# A crystal with the wanted density of states near the Fermi level among crystals that contain tantalum

The aim is to find, among 10 crystals that contain tantalum, one with a density of states near the Fermi level of 0.41 states/eV per atom, within 0.01 states/eV per atom. We calculate the density of states near the Fermi level for one candidate at a time with PBEsol in VASP 6.6.1.

The table below lists the volume per atom of each candidate, as found in earlier calculations.

| candidate | structure | volume per atom (Å³) |
|---|---|---|
| TaNb3CN3 | Pmm2 | 10.79 |
| ZrTa3Si3Ge | Pm | 15.80 |
| HfTa2W2C5 | C2/m | 10.87 |
| TaNbRuN3 | Amm2 | 10.57 |
| TiTaSi2 | Immm | 14.83 |
| Ta2W2MoN5 | C2 | 10.28 |
| TaNi3 | Pmmn | 11.88 |
| TaAlCo4 | F-43m | 11.72 |
| TaPF | Cmmm | 15.95 |
| Ta3Nb2N5 | Cm | 10.65 |

Earlier results for crystals that contain tantalum show that those with a larger volume per atom mostly have a higher density of states near the Fermi level. This helps decide which candidate to try next.

1. The first candidate is TiTaSi2, with a density of states near the Fermi level of 0.48 states/eV per atom.
2. Since that is too high, we pick TaNi3, whose volume per atom is smaller at 11.88 Å³. Its result is 0.61 states/eV per atom.
3. Against the rule of thumb, TaNi3 moved the result away from the target. The volume per atom clearly isn't the whole story, so the search goes on. Since that is too high, we pick Ta2W2MoN5, whose volume per atom is smaller at 10.28 Å³. Its result is 0.41 states/eV per atom.

That fits, so the search stops with this crystal.